Screening of crystals that contain germanium for band gap

The aim is to find, among 16 crystals that contain germanium, one with a band gap of 0.70 eV to within 0.05 eV. Candidates are calculated one after another using vdW-DF-cx in VASP. The geometries come from an earlier relaxation with r2SCAN.

For all candidates, the mean atomic mass is known already, as listed here.

| candidate | structure | mean atomic mass (u) |
|---|---|---|
| ZrGe2 | Cmcm | 78.83 |
| W3MoSi7Ge | Pm | 76.39 |
| TiTaVGe3 | Imm2 | 82.94 |
| Si3Ge12Sn | Pm | 67.16 |
| Be2SiGeP4 | I-4 | 30.33 |
| Be2SiGeAs4 | I-4 | 52.30 |
| Si3Ge5 | Pmm2 | 55.93 |
| Be2SiGeAs2P2 | P1 | 41.32 |
| Si3GeC2 | Cm | 30.15 |
| Ca3HfGeO7 | I4mm | 40.28 |
| Ge3SnO8 | Pmmm | 38.72 |
| Be2SiGeAsP3 | P1 | 35.82 |
| Ge2BiSbS5 | Cm | 70.70 |
| Be2SiGeAs3P | P1 | 46.81 |
| SrPtGe3 | I4mm | 100.12 |
| Pd4SiGe3 | Pm | 83.96 |

Guided by earlier results for crystals that contain germanium, in which a higher mean atomic mass mostly came with a smaller band gap, the search picks its candidates accordingly. For the first candidate, Si3Ge12Sn, the band gap comes out as 0.00 eV. Since the result falls short of the target, the next candidate is Be2SiGeAs3P, with a lower mean atomic mass of 46.81 u. Its result is 0.63 eV. According to a linear estimate from the last two results, the target corresponds to a mean atomic mass of about 44.55 u. The nearest remaining candidate is Be2SiGeAs2P2, at 41.32 u, which yields 0.67 eV. This crystal is therefore the one sought, and the search ends.